At which pressure does the mean nearest-neighbour distance of TiN (rock salt) come to 2.0768 Å, to within 0.0010 Å? This is answered here by PBEsol calculations using VASP. Only the settings 0, 3, 6, 9 and 12 GPa can be used for runs.

A first calculation is made at 6 GPa, with the result 2.0897 Å. The current value being too high, the next setting is taken on the side indicated by the fact that pressure usually brings the atoms closer together. At 9 GPa, 2.0834 Å is found.

A linear estimate from the last two results places the target near 12.1 GPa. The closest setting available is 12 GPa, which yields 2.0773 Å. The tolerance is met, and no further runs are needed. In all, three runs were made.